Mean nearest-neighbour distance of BiSbTe3 (P2/m) as a function of pressure

We asked at which pressure the mean nearest-neighbour distance of BiSbTe3 (P2/m) reaches 3.1062 Å, to within 0.0010 Å, and answered this with rVV10 calculations in the unnamed plane-wave code. Runs could be performed only at 0, 0.5, 1 and 1.5 GPa.

Starting at 0 GPa, we obtain 3.1139 Å.

Our value is too high. We know that pressure usually brings the atoms closer together, so the next setting to try is 0.5 GPa, and it yields 3.1066 Å.

The result falls within the tolerance, which completes the search after two runs.